The question is at which strain along [11-20] under uniaxial stress the volume per atom of Cd (hcp) reaches 22.05 Å³, within 0.01 Å³. We answer it with PBE calculations in SIESTA. For this question, only the settings 0, +0.75, +1.5 and +2.25 % are open to us in the runs.

The starting point is +2.25 %, with a result of 22.07 Å³. Known from physics: stretching a crystal usually gives it more volume. With the current value too high, the search moves to +0.75 % and obtains 21.94 Å³.

Since the results at +0.75 % and +2.25 % bracket the target, the next run is at +1.5 %, in between. Result: 22.02 Å³. No available setting meets the tolerance. The target of 22.05 Å³ falls between the results for the neighbouring settings +1.5 % and +2.25 %, yet both miss it by too much. Closest is +2.25 %, which gave 22.07 Å³. Interpolating linearly between the two results, the target would be reached at about +1.95 %.